# Tuning the in-plane stress of BaSrHf2O6 (Fm-3m) by biaxial strain in the (111) plane

Calculations with PBE in GPAW 26.7.0 are used to find the biaxial strain in the (111) plane that gives BaSrHf2O6 (Fm-3m) an in-plane stress of -3.0 GPa, with a tolerance of 0.3 GPa. Runs are available at -1, -0.5, +0.5 and +1 % and at no intermediate or further settings.

The run at +0.5 % is the first and gives 1.5 GPa.

It is known that more stretching needs more tensile stress. With the current value too high, this points to -0.5 % as the next setting. The run gave -1.5 GPa.

From the last two runs, a linear estimate gives roughly -1.00 %. The next run is therefore at -1 %, the nearest possible setting, and gives -3.1 GPa.

This meets the target within the tolerance. The search stops here, with three runs made in total.